## Looking among crystals of three elements for a set density

Aim: among 10 crystals of three elements, find one with a density of 5.7 g/cm³, within 0.1 g/cm³. Candidates are calculated one by one with LDA in Quantum ESPRESSO. The candidates, with their known mean atomic mass:

\begin{tabular}{lrr}
\hline
candidate & structure & mean atomic mass (u) \\
\hline
GaGeTe & R-3m & 90.0 \\
LiSi2N3 & Cmc2\_1 & 17.5 \\
ZnHg6S7 & I-4m2 & 106.7 \\
YRu2Ge2 & I4/mmm & 87.3 \\
RuAsO3 & R3m & 44.8 \\
Ti2MnO4 & F-43m & 30.7 \\
CoNiSi4 & C2/m & 38.3 \\
ScCo2Si2 & I4/mmm & 43.8 \\
HfTi4Se10 & P-3m1 & 77.3 \\
ZrAlIr4 & F-43m & 147.8 \\
\hline
\end{tabular}

For crystals of three elements, earlier results link a higher mean atomic mass with a higher density in most cases. That trend steers the choice of candidate. HfTi4Se10 is calculated first and gives 6.3 g/cm³. Since the value is too high, RuAsO3 is chosen for its lower mean atomic mass of 44.8 u. Its result is 6.0 g/cm³. That is too high, so next comes a crystal with a lower mean atomic mass: ScCo2Si2, at 43.8 u. It gives 5.7 g/cm³. This crystal is the one sought. The search is complete after three runs.